One candidate at a time, calculations with HSE06@PBE in GPAW determine the band gap until one of 9 crystals of four elements gives 8.974 eV within 0.100 eV. The geometries rest on a prior relaxation with r2SCAN, a different method from the one used for the values. Each candidate comes with a known mean atomic mass, given below.

| candidate | structure | mean atomic mass (u) |
|---|---|---|
| HfWSi2O8 | Imm2 | 45.54 |
| AlInTl2Se4 | I-42m | 108.31 |
| K2CaMgF6 | Fm-3m | 25.66 |
| LaIn2BiO6 | Pmn2_1 | 67.35 |
| SiGeSn2O8 | Cmm2 | 38.84 |
| Mg3Zn2CdTe6 | Pm | 90.14 |
| Al2Ga3InN6 | Pm | 38.50 |
| Al3Ga2In3N8 | Pm | 42.31 |
| AlInBAs3 | Cm | 62.90 |

For crystals of four elements, earlier results link a higher mean atomic mass to a smaller band gap in most cases. The choice of the next candidate follows this trend. The first candidate is Al2Ga3InN6. Its band gap is 2.670 eV. The result falls short of the target. The search moves to a lower mean atomic mass and takes K2CaMgF6 (25.66 u), which gives 8.998 eV. The crystal therefore fits the target, which ends the search.